To find the strain along [110] under uniaxial stress giving Rh (fcc) a volume per atom of 13.682 Å³ (tolerance 0.010 Å³), a series of r2SCAN calculations was carried out in VASP. Results can only be obtained for -1, 0, +1 and +2 %.

The search begins at +2 %, which gives 13.899 Å³. At this stage the result is too high. It is known that stretching a crystal usually gives it more volume, so the search moved to 0 %, which gave 13.759 Å³. The last two runs, joined by a straight line, reach the target at approximately -1.1 %. The next run is therefore at -1 %, which gives 13.688 Å³. This meets the target within the tolerance, so the search is complete after three runs.